## A search among crystals that contain oxygen for a crystal with a given mean nearest-neighbour distance

The question is which of 13 crystals that contain oxygen has a mean nearest-neighbour distance of 1.806 Å, within 0.020 Å. We calculate the mean nearest-neighbour distance for one candidate at a time, with PET-OMat-S in UPET 0.3.1. Before the search, the mean atomic mass of each candidate is available. The values are these:

```
candidate    structure  mean atomic mass (u)
GdGa3O6             R3                 46.24
ScCd2AsO6       P4/mmm                 44.07
Y2MnFeO6         Fm-3m                 38.46
GeSnO4          I4_1md                 42.56
Zn2CdSnO4         P3m1                 53.23
LaCrAsO         P4/nmm                 70.46
BaReO3        P6_3/mmc                 74.31
Ba3Mn4PbO12      P-3m1                 51.55
NaZr2FeO6         Amm2                 35.73
WMoO6             Imma                 46.97
TiVO4           Pmc2_1                 27.13
Na4WMoO8         F-43m                 35.70
ZrHf2TiO8         Pmm2                 52.01
```

Among crystals that contain oxygen, a higher mean atomic mass mostly goes with a larger mean nearest-neighbour distance, as earlier results show. We use this to choose which candidate to calculate. The first candidate is GdGa3O6. Its mean nearest-neighbour distance comes out as 1.993 Å. Since we are above the target, we move to a lower mean atomic mass. TiVO4, at 27.13 u, gives 1.816 Å. Hence this crystal is the one we set out to find, and the search ends.